A band gap of 4.4 eV, within 0.1 eV, is sought among 16 crystals that contain bromine. The band gap of each candidate is obtained separately from an r2SCAN calculation in the unnamed plane-wave code. The geometries are taken from an earlier relaxation carried out with PBE. The following table lists the candidates with the mean atomic mass of each, taken as known.

```
candidate             mean atomic mass (u)
KBrO3 (R3m)                           33.4
Ca2BiBr (P-6m2)                       92.3
Na4MgTe2BrCl (I4mm)                   54.1
V2PBr (Amm2)                          53.2
CsAlBrF2 (Imm2)                       55.6
CsInBrF2 (Imm2)                       73.1
Zr2Pb2Br3N3 (Pmm2)                    87.9
Cr2Br5 (C2/c)                         71.9
CsGaBrF2 (Imm2)                       64.1
LaTaP2Br2 (R-3m)                      90.3
CuAg3Br4 (R-3m)                       88.3
Bi3Sb4Br3 (C2/m)                     135.4
Pb2BrClF2 (P4mm)                      94.6
Cu2BiBr (P-6m2)                      104.0
Cs2SnI3Br3 (Fmm2)                    111.7
Na4MgTe2Br2 (I4/mmm)                  59.0
```

For crystals that contain bromine, earlier calculations indicate that where the mean atomic mass is higher, the band gap is mostly smaller. This trend steers the search.

The first candidate is Cr2Br5, with a calculated band gap of 0.5 eV.

The value is too low, which points to a lower mean atomic mass. The next choice, KBrO3 at 33.4 u, yields 4.4 eV.

The result lies within the allowed deviation from the target, and this crystal ends the search.